I look for the biaxial strain in the (0001) plane at which the in-plane stress of CuPt (R-3m) comes to −1.7 GPa, within 0.4 GPa, using PBE in CP2K 2026.2. Runs were possible only at -1, -0.5, +0.5 and +1 %, so the answer is limited to these settings.

The run at +1 % comes first and gives 3.5 GPa. The value so far is too high. Since more stretching needs more tensile stress, I moved to −0.5 %, which gave −1.9 GPa. With this, the search is done. The result is within the tolerance, and it took two runs.